Of 11 crystals that contain bismuth, which reaches a band gap of 2.232 eV, within 0.100 eV? Calculations with mBJ in VASP 6.6.1 answer this, one candidate at a time. All calculations used structures relaxed earlier with PBEsol.

For all candidates the mean atomic mass is known and listed below.

<table>
<tr><th>candidate</th><th>mean atomic mass (u)</th></tr>
<tr><td>Sn2Bi2Te4Se (Cm)</td><td>138.3</td></tr>
<tr><td>TaBi2SbO8 (Cm)</td><td>70.7</td></tr>
<tr><td>Al2Ga2Bi2Se9 (Pbam)</td><td>88.1</td></tr>
<tr><td>LiMg14BiO16 (P4/mmm)</td><td>25.4</td></tr>
<tr><td>LaScFeBiO6 (R3)</td><td>54.5</td></tr>
<tr><td>ScGaBi2O6 (R-3)</td><td>62.9</td></tr>
<tr><td>SrTaPbBiO6 (Amm2)</td><td>78.1</td></tr>
<tr><td>Al2Ga2Bi2O9 (Pbam)</td><td>50.4</td></tr>
<tr><td>TaInBiSbO8 (Cm)</td><td>62.9</td></tr>
<tr><td>YIn2BiO6 (P-3m1)</td><td>62.4</td></tr>
<tr><td>NaBiTeSe (P3m1)</td><td>109.6</td></tr>
</table>

Earlier results for crystals that contain bismuth show that a higher mean atomic mass mostly goes with a smaller band gap. This guides the choice of candidates.

For LiMg14BiO16, the first candidate, the band gap is 3.308 eV. Too high. Next is a crystal with a higher mean atomic mass: Al2Ga2Bi2O9, at 50.4 u. It gives 3.857 eV. Al2Ga2Bi2O9 gives a result further from the target, contrary to the rule of thumb. So more than mean atomic mass matters. With the value too high, the next choice is Al2Ga2Bi2Se9, which has a higher mean atomic mass of 88.1 u and gives 1.075 eV. Drawing a straight line through the two most recent results points to a mean atomic mass of roughly 72.4 u. Among the candidates left, TaBi2SbO8 lies closest, at 70.7 u, and its calculation returned 3.668 eV. Following a linear estimate, the target should lie at a mean atomic mass of about 80.3 u. No remaining crystal is closer to this than SrTaPbBiO6, at 78.1 u. Its result is 2.165 eV. This is within the tolerance, and the search stops at this crystal after five runs.